PBEsol calculations in VASP are run one candidate at a time to find which of 11 crystals that contain oxygen has a density of 5.0 g/cm³, within 0.1 g/cm³.

Below, the known mean atomic mass is given for each candidate.

```
candidate                 mean atomic mass (u)
LuYO3 (I4/mcm)                           62.37
Ag2H6SeSO10 (P1)                         24.64
Na3InCo2O6 (C2/m)                        33.14
NiHO2 (Cmcm)                             22.92
MoO3 (ReO3 type)                         35.99
CaHfO2F2 (R3m)                           48.09
Sr2Ti2As2OF2 (I4/mmm)                    52.76
Sr2RuO4 (I4/mmm)                         48.62
YCuO3 (cubic perovskite)                 40.09
ZrTeO (I-4m2)                            78.27
CdO (P6_3mc)                             64.20
```

In earlier results for crystals that contain oxygen, crystals with a higher mean atomic mass mostly show a higher density, and the candidates are chosen accordingly. The first candidate is CdO, with a density of 6.5 g/cm³. Too high. Next comes YCuO3, whose mean atomic mass is lower at 40.09 u, and it gives 6.4 g/cm³. Since the result is too high, NiHO2 is chosen for its lower mean atomic mass (22.92 u). It gives 4.9 g/cm³. That value lies within the tolerance, and the search among crystals ends here after three runs.